Matching a target transverse speed of sound within crystals of three elements

Which of 13 crystals of three elements reaches a transverse speed of sound of 3.092 km/s, within 0.100 km/s? PBE calculations in the unnamed plane-wave code test one candidate at a time. From earlier calculations, the candidates have the following mean nearest-neighbour distances:

| candidate | mean nearest-neighbour distance (Å) |
|---|---|
| TaNb3N4 (C2) | 2.2226 |
| SnSeS (Imma) | 2.6563 |
| Sn2SeS3 (R-3m) | 2.6287 |
| TiPtSi2 (Pmc2_1) | 2.4327 |
| Mg3CdO4 (P2/m) | 2.1659 |
| Sc4S3O3 (R32) | 2.2660 |
| Ta2SiC (P4/mmm) | 2.4146 |
| Ti2AlN3 (C2/m) | 2.0453 |
| Ga2HgTe4 (I-4) | 2.7027 |
| TiCo2Sn (Heusler) | 2.6374 |
| Mn7FeNi8 (Fmmm) | 2.5107 |
| CaClF (P4/nmm) | 2.5741 |
| AlIn2N3 (P3m1) | 2.0343 |

Earlier results for crystals of three elements show that a larger mean nearest-neighbour distance mostly goes with a lower transverse speed of sound, which guides the choice. The search starts with Ti2AlN3, which gives 6.106 km/s. The result is too high. Next comes Sn2SeS3, whose mean nearest-neighbour distance is larger (2.6287 Å). It gives 2.272 km/s. A straight line through the two latest results reaches the target at a mean nearest-neighbour distance of about 2.5039 Å. Next is Mn7FeNi8, the closest left at 2.5107 Å, giving 2.452 km/s. The result is too low. Next comes Ta2SiC, whose mean nearest-neighbour distance is smaller (2.4146 Å). It gives 3.132 km/s. The result meets the target of 3.092 km/s, which ends the search with this crystal.